At which pressure does the lattice parameter b of NbAlO4 (P2_1/c) come to 4.806 Å, within 0.002 Å? Calculations with MACE-MPA-0 in MACE answer this. Runs are available only at the following settings: 0, 3, 6 and 9 GPa.

Starting at 0 GPa, the calculation gives 4.855 Å. The value so far is too high. Since pressure usually shortens the lattice parameters, the next setting to try is 3 GPa, and it gives 4.838 Å.

A linear estimate based on the last two runs suggests 8.6 GPa. Since 9 GPa is the nearest setting available, that is where the next run goes. It gives 4.807 Å. This result is close enough to the target of 4.806 Å, and the search stops after three runs.